# Search over biaxial strain in its plane for a target film height of TaS2 (single layer)

The film height of TaS2 (single layer) was to be brought to 3.075 Å, within 0.004 Å, by choice of the biaxial strain in its plane. The runs used PBEsol in VASP. The set of settings was fixed in advance at 0, +1, +2 and +4 %, so runs could be made at these values only.

The first run, at 0 %, gave 3.116 Å. After the first run at an extreme setting gave a value that was too high, the search was limited to settings on one side. The result for +1 % was 3.095 Å. A linear estimate from the last two runs put the target at about +2.0 %. The run was made at +2 %, the nearest available, and gave 3.075 Å. The result fell within the tolerance, and no further runs were needed.